This entry records a search for the strain along [001] under uniaxial stress at which AlPtMo6 (Pm-3) has a volume per atom of 14.94 Å³, to within 0.02 Å³. All runs use PBEsol in VASP. Only the settings -2, -1, 0, +1 and +2 % were available for the calculations.

The initial run at 0 % returned 15.10 Å³. It is known that stretching a crystal usually gives it more volume. As the present value is too high, the search moved to -2 %, which gave 14.93 Å³. The target is thus met within the tolerance, and the search concludes.